## Screening crystals of two elements for a chosen maximum zone-centre phonon frequency without LO shift

The question in this part is which of 12 crystals of two elements has a maximum zone-centre phonon frequency without LO shift of 144 cm⁻¹, within 20 cm⁻¹, where the maximum zone-centre phonon frequency without LO shift is calculated for one candidate at a time with PBEsol in VASP.

For each of the candidates, the volume per atom had already been calculated previously, and the values are listed below.

```
candidate         volume per atom (Å³)
AlGa (Cmcm)                      17.99
LaAu (Cmcm)                      26.57
LiF (wurtzite)                    9.98
KO (P6_3/mmc)                    17.67
PtSi (Pmma)                      14.26
CsF (CsCl type)                  23.15
ZnSe (NiAs type)                 18.54
In3Ag2 (P-3m1)                   22.27
SrAg5 (P6/mmm)                   20.85
CrPb2 (P6_422)                   24.55
Ta3Au (Pm-3n)                    17.34
Si5Sn3 (P-4m2)                   25.03
```

For crystals of two elements, earlier results indicate that a larger volume per atom usually goes together with a lower maximum zone-centre phonon frequency without LO shift. This helped in deciding which candidate to try.

The first candidate is AlGa, whose maximum zone-centre phonon frequency without LO shift comes out as 274 cm⁻¹.

Since the result is too high, I chose a crystal with a larger volume per atom next, namely SrAg5 (20.85 Å³), and it gives 198 cm⁻¹.

The last two results give a straight line that reaches the target at a volume per atom of roughly 22.88 Å³, and CsF, whose volume per atom of 23.15 Å³ is nearest among those left, gives 86 cm⁻¹.

According to a straight line through the last two results, a volume per atom of about 21.96 Å³ should meet the target. The closest of the remaining crystals is In3Ag2, with 22.27 Å³, which gives 139 cm⁻¹.

As this falls within the allowed deviation from 144 cm⁻¹, this crystal is the one that was sought, and the search stopped here.